## Searching crystals of four elements for a crystal with a wanted maximum atomic spin moment

Among 15 crystals of four elements, we look for a maximum atomic spin moment of 2.879 μB, allowing 0.100 μB. Candidates are calculated one after another with PBEsol+SOC in VASP 6.6.1. The geometries used here come from earlier relaxations with r2SCAN.

Earlier calculations give the density of states near the Fermi level of each candidate, listed below.

```
candidate,DOS within 0.2 eV of the Fermi level (states/eV per atom)
CrWPO (P4/nmm),0.36
Ni2Ru2SiGe (P4mm),1.13
TiCrSiC3 (P3m1),0.40
Ti3Al2Ni2Cu3 (Amm2),0.94
Ca2LiRuO6 (I4/m),0.45
SrYFe2O5 (P4/mmm),0.43
Al2Ni2Cu3Ag3 (Pm),0.56
Ba2TiRuO6 (P4/mmm),0.38
TlFeAg2S4 (I-4),0.42
AlFeAu2O4 (R-3m),0.62
Sc2Zn4FeGe2 (I4/mmm),0.45
Mn2GaAgTe4 (I-42m),0.12
KBaTi2O6 (Fm-3m),0.55
TiTaCN (P-6m2),0.67
HfNbV2N4 (P4/mmm),0.74
```

For crystals of four elements, earlier results suggest that the maximum atomic spin moment is mostly smaller where the density of states near the Fermi level is higher, and the search follows this trend. TiCrSiC3 comes first, and its maximum atomic spin moment is 1.717 μB. The result is below the target. Next is Mn2GaAgTe4, with a lower density of states near the Fermi level of 0.12 states/eV per atom, giving 4.238 μB. The last two results point, on a straight line, to a density of states near the Fermi level of about 0.27 states/eV per atom. The nearest remaining crystal is CrWPO, with 0.36 states/eV per atom, giving 2.895 μB. This crystal fits the search, and no further candidates need to be checked.